Target: a volume per atom of 28.29 Å³ for YSc (WC type), to within 0.10 Å³. Variable: biaxial strain in the (0001) plane. Calculations: PBE, CP2K. Calculations are available only at -2.4, -1.2, 0, +1.2 and +2.4 %.

The first run, at 0 %, gives 28.75 Å³. It is known that stretching a crystal usually gives it more volume. As the value so far is too high, the search continued with −2.4 %. The result was 27.75 Å³.

A straight line through the last two results puts the target near −1.1 %. At −1.2 %, the nearest setting available, the value is 28.25 Å³. The deviation from the target 28.29 Å³ is within the tolerance, so the search stops here.